## Strain along [110] under uniaxial stress needed for a chosen minimum direct gap in ZrHfN2F2 (P-4m2)

The aim here is to find the strain along [110] under uniaxial stress at which ZrHfN2F2 (P-4m2) has a minimum direct gap of 3.43 eV, give or take 0.01 eV. Each run uses PBE in FLEUR. Before these calculations, the crystal structures were relaxed with PBEsol. The available settings are limited to 0, +1, +2 and +3 %.

The first run, at 0 %, gives 3.68 eV. Run one used an extreme setting, and its value was too high. That leaves settings on one side only, and +1 % comes next, giving 3.67 eV. Still not far enough, although the direction was right. At +2 %, the result is 3.55 eV. By a linear estimate from the last two points, the target sits at about +3.0 %. The run at +3 %, the closest available, gives 3.42 eV. That is within tolerance of the target, so the search stops here after four runs.

Here are all the runs from above, in the order they were carried out.

```
strain (%)	minimum direct gap (eV)
0	3.68
1	3.67
2	3.55
3	3.42
```